Among 14 crystals of space group I-42m, a crystal with a maximum zone-centre phonon frequency without LO shift of 315 cm⁻¹, to within 9 cm⁻¹, was sought. Candidates were calculated one after another with PET-OMAD-S, using UPET.

Values of the mean atomic mass, already known for every candidate, are given in the table below.

```
candidate   mean atomic mass (u)
MgAg2SnSe4                 84.33
Cu2ZnSnS4                  54.93
Zn2AlCuS4                  43.69
In4BiP3                    95.15
Cu2HgSiTe4                108.27
ZnAg2SnS4                  66.01
Cu2HgPbTe4                130.66
Al4As3P                    45.46
Hf3SnS8                    75.89
Rb2HgSnTe4                125.08
Mg2GaAgTe4                 92.08
NaAg2SbTe4                108.86
RbAg2SbTe4                116.67
ZnTl2GeSe4                107.83
```

In earlier results for crystals of space group I-42m, crystals whose mean atomic mass was higher mostly had a lower maximum zone-centre phonon frequency without LO shift. Candidates were chosen with this in mind.

The first candidate was Hf3SnS8, whose maximum zone-centre phonon frequency without LO shift came out as 398 cm⁻¹. To lower the result, a candidate with a higher mean atomic mass was selected, namely ZnTl2GeSe4 (107.83 u). It gave 271 cm⁻¹. A straight line through the last two results put the target at a mean atomic mass of about 96.76 u. Of the candidates left, In4BiP3 came nearest, at 95.15 u, and it gave 316 cm⁻¹. The search concluded with In4BiP3, whose value of 316 cm⁻¹ met the target.